**Target bulk modulus: a search over crystals of space group Fmm2**

Which of 10 crystals of space group Fmm2 has a bulk modulus of 315.1 GPa, within 7.0 GPa? We compute the bulk modulus one candidate at a time with SevenNet-0 in SevenNet. Below are the volumes per atom of the candidates, as found in earlier calculations.

| candidate | volume per atom (Å³) |
|---|---|
| Ga3InAs2P2 | 23.392 |
| W3Si4Ge2 | 14.248 |
| Co5Ir3 | 12.233 |
| Co3Ir5Mo8 | 14.331 |
| V5W3Ge | 14.402 |
| CrW3C2N2 | 10.095 |
| CuAg6Pd5Sn4 | 17.574 |
| CdAg2GeSe2S2 | 25.556 |
| Ga2In2AsN3 | 16.744 |
| La3Fe4Os4B6 | 13.324 |

Earlier results for crystals of space group Fmm2 show that those with a larger volume per atom mostly have a lower bulk modulus, which guides the choice.

The first candidate is Co3Ir5Mo8, with a bulk modulus of 246.1 GPa.

Below the target, hence Co5Ir3 next, whose volume per atom of 12.233 Å³ is smaller. Result: 239.7 GPa.

Co5Ir3 took the value further from the target despite its volume per atom, so the rule of thumb has limits here. We continue. Since the value is too low, we pick CrW3C2N2 with its smaller volume per atom (10.095 Å³) and obtain 314.2 GPa.

The search ends with CrW3C2N2: 314.2 GPa, after three runs.